## Which of the crystals of space group I-4 has the wanted band gap

Below, 12 crystals of space group I-4 are examined one at a time until one has a band gap within 0.08 eV of 1.38 eV. Each band gap is calculated with HSE06 in VASP 6.6.1. The atomic positions and cell shapes were taken from a prior relaxation with r2SCAN.

The following table lists the known mean atomic mass of each candidate.

| candidate | mean atomic mass (u) |
|---|---|
| Cu2GeSnP4 | 55.3 |
| Cd2SiGeP4 | 56.2 |
| Al2CuAgTe4 | 92.0 |
| AlAg2BS4 | 47.7 |
| BaSrZrSnO6 | 53.1 |
| Al4GaP5 | 33.3 |
| ZrZnCu2Se4 | 74.9 |
| BeAg2SnSe4 | 82.4 |
| Al4GaSb5 | 78.6 |
| AlAgSnTe4 | 109.1 |
| Al4GaAs5 | 55.2 |
| MgZnSiGeP4 | 39.3 |

Among crystals of space group I-4, a higher mean atomic mass has mostly gone with a smaller band gap in earlier results. We use this to pick the next candidate.

1. The search begins with BaSrZrSnO6, and the result is 5.79 eV.
2. The value is too high, which points to a higher mean atomic mass. The next choice, AlAgSnTe4 at 109.1 u, yields 1.33 eV.

This crystal meets the target of 1.38 eV, and the search stops after two runs.